We seek the biaxial strain in the (001) plane for which the calculated mean nearest-neighbour distance of Ni2SiGe (P2_1/m) equals 2.3062 Å within 0.0010 Å. All runs use PBEsol in Quantum ESPRESSO 7.5. The setting can take only the values -2, -1, 0, +1 and +2 %, and each run uses one of these.

Starting at 0 %, the calculation gives 2.2922 Å.

So far the value is too low. It is known that stretching a crystal usually moves its atoms apart. The search therefore moves to +1 %, with the result 2.2996 Å.

The last two results, joined by a straight line, meet the target at about +1.9 %. At +2 %, the available setting closest to this, the result is 2.3058 Å.

Since this value is within the tolerance, no further run is needed. In total, the search took three runs.

The table that follows summarizes every run above, ordered as performed.

```
strain (%)  mean nearest-neighbour distance (Å)
0                                        2.2922
1                                        2.2996
2                                        2.3058
```